We want the band gap of Na3SbSe4 (I-43m) to be 0.849 eV, within 0.007 eV, and vary the biaxial strain in the (001) plane to get there. The calculations use PBE in VASP. Possible runs are restricted to the settings -2.4, -1.2, 0, +1.2 and +2.4 %.

The first run, at 0 %, gives 0.963 eV. That is higher than wanted, but from one run the direction is unclear. A run at +2.4 % gives 0.995 eV. That moved away from the target. Going the other way, to -1.2 %, gives 0.907 eV. Drawing a straight line through the last two points puts the target near -3.6 %. We run at -2.4 %, the closest setting, and get 0.853 eV. That is close enough to the target 0.849 eV, and the search ends after four runs.

For reference, here are the runs described above, listed in the order they were done.

```
strain (%)  band gap (eV)
0                   0.963
2.4                 0.995
-1.2                0.907
-2.4                0.853
```